Among 9 crystals that contain vanadium, the aim is one with an elastic constant C12 of 137.09 GPa, give or take 6.00 GPa. The elastic constant C12 is calculated with PET-OMat-S in UPET for one candidate after another. Each candidate's volume per atom has been calculated before, and the values are listed below.

```
candidate	structure	volume per atom (Å³)
VGaC2	P6_3mc	12.1
VWSi	I4mm	14.1
HfVSi	half-Heusler	19.0
V2CuAuSe4	P-6m2	19.4
ZrVC2	P-6m2	13.1
TiVHg	I4mm	17.2
KV2SbO8	R-3	16.8
TaVSe8	P422	22.1
V5W2N7	P-6m2	9.2
```

Previous results offer a hint for crystals that contain vanadium: where the volume per atom is larger, the elastic constant C12 is mostly lower.

Starting with TaVSe8, the calculation gives 25.04 GPa. Since the value is below the target, KV2SbO8 follows, its volume per atom of 16.8 Å³ being smaller. It returns −0.37 GPa. Here KV2SbO8 goes the wrong way, which shows that volume per atom is not the whole story. The search continues. To bring the value up, a crystal with a smaller volume per atom is chosen: V5W2N7, at 9.2 Å³. It gives 180.51 GPa. The last two points suggest, along a straight line, a volume per atom near 11.0 Å³. Among those left, VGaC2 is closest at 12.1 Å³, and its result is 136.04 GPa. This is the crystal the search was looking for, found after four runs.